**Among crystals of space group P1, a crystal with the wanted band gap**

This search covers 13 crystals of space group P1 and looks for a band gap of 1.316 eV within 0.100 eV, using WC as implemented in GPAW for one candidate after another. The atomic positions and cell shapes used here were obtained earlier with r2SCAN. We have the mean atomic mass for all candidates in hand. Here it is.

| candidate | mean atomic mass (u) |
|---|---|
| Si3Ge2SnPb2C4 | 67.6 |
| AlGa6InN8 | 42.0 |
| Si3GeN4O2 | 24.5 |
| Y2Sc4AlGaN8 | 35.4 |
| Cd4Si3GeN8 | 44.9 |
| Sc2TaNbO8 | 41.0 |
| AlGa5Sb2As4 | 76.6 |
| Si2GeSnO8 | 31.3 |
| Mg4Si3GeN8 | 22.9 |
| Al2GaSbAsP | 58.6 |
| GaAlAs2 | 61.6 |
| GaIn5As2P4 | 76.5 |
| CdAg2HgAs2S6 | 72.6 |

To pick candidates we lean on earlier results for crystals of space group P1: those with a higher mean atomic mass mostly have a smaller band gap.

We begin with Si2GeSnO8 and obtain 3.293 eV. The result is above the target. We move to a higher mean atomic mass and pick GaAlAs2 (61.6 u), which gives 0.955 eV. From the two latest results, a straight line gives a mean atomic mass of roughly 56.9 u. Among those left, Al2GaSbAsP is nearest with 58.6 u, and its result is 1.074 eV. Since we fell short, we look for a lower mean atomic mass. Cd4Si3GeN8, at 44.9 u, gives 1.407 eV. The result lies within the tolerance, so this crystal is the one we wanted.